The task was to find which of 10 crystals of space group Fm-3m that contain iodine had a maximum zone-centre phonon frequency without LO shift of 162.9 cm⁻¹, within 2.0 cm⁻¹. The maximum zone-centre phonon frequency without LO shift was calculated with PBEsol in the unnamed code for one candidate at a time.

Before the search began, we collected the mean nearest-neighbour distance of each candidate from earlier calculations, as shown in the table.

| candidate | mean nearest-neighbour distance (Å) |
|---|---|
| Cs2ZrI6 | 3.1194 |
| Cs2WI6 | 3.0051 |
| Cs2SnI6 | 3.1407 |
| Cs2GePbI6 | 3.2095 |
| Cs2HfI6 | 3.1052 |
| Na2PdI6 | 2.9233 |
| Cs2TeI6 | 3.1923 |
| Cs2PdI6 | 2.9682 |
| Na6CdI8 | 3.0995 |
| Cs2LiSbI6 | 3.1693 |

For crystals of space group Fm-3m that contain iodine, earlier results had shown that the mean nearest-neighbour distance and the maximum zone-centre phonon frequency without LO shift mostly moved in opposite directions, with a larger mean nearest-neighbour distance giving a lower maximum zone-centre phonon frequency without LO shift. We relied on this when choosing.

1. The first candidate was Cs2LiSbI6, whose maximum zone-centre phonon frequency without LO shift came out at 199.7 cm⁻¹.
2. Because the last result was too high, Cs2GePbI6, with a larger mean nearest-neighbour distance of 3.2095 Å, was calculated next and gave 125.9 cm⁻¹.
3. From the last two results, a linear estimate pointed to a mean nearest-neighbour distance of about 3.1893 Å. Among the remaining candidates, Cs2TeI6 was closest, with 3.1923 Å, and its result was 161.2 cm⁻¹.

This was the crystal we had been looking for, and the search ended there.